## Selecting from crystals that contain aluminium by formation energy

The question was which of 14 crystals that contain aluminium had a formation energy of -0.751 eV/atom, within 0.060 eV/atom. The formation energy was calculated for one candidate at a time with PBE in VASP 6.6.1. Earlier calculations had provided the mean nearest-neighbour distance for every candidate. These values are given in the following table.

| candidate | mean nearest-neighbour distance (Å) |
|---|---|
| Al6GaBAs8 (P-42m) | 2.37 |
| AlIn5SbAs4P (Pm) | 2.62 |
| La2Al3Fe (R-3m) | 2.96 |
| ZnAlCuSb2 (Pmmm) | 2.70 |
| AlInBiAs (R3m) | 2.61 |
| TaAlO4 (R-3m) | 2.06 |
| NbAlBi (Cc) | 2.82 |
| La3AlC (Pm-3m) | 2.82 |
| YAl2Ga3N6 (P3m1) | 1.96 |
| AlIn5N6 (R3) | 2.06 |
| Al2Fe6Si3Sn (P3m1) | 2.41 |
| Al3GaSbAs3 (R3m) | 2.52 |
| Y2Sc2Al3N7 (R-3m) | 2.20 |
| TiAl6W (C2/m) | 2.70 |

Earlier results for crystals that contain aluminium showed that those with a larger mean nearest-neighbour distance mostly had a higher formation energy, and this guided the choice of candidates.

The calculation for AlIn5SbAs4P, the first candidate, gave -0.227 eV/atom. Since the result was too high, the next candidate was chosen with a smaller mean nearest-neighbour distance. This was Al6GaBAs8 (2.37 Å), which gave -0.348 eV/atom. As the result lay above the target, Y2Sc2Al3N7 was taken next for its smaller mean nearest-neighbour distance of 2.20 Å, and it gave -1.384 eV/atom. No candidate was found to meet the requirement. From the computed values and the search rule, the mean nearest-neighbour distance of the wanted crystal was expected to lie between 2.20 Å and 2.37 Å. None of the candidates not yet calculated fell there. The best result remained -0.348 eV/atom, obtained for Al6GaBAs8, after three runs in total.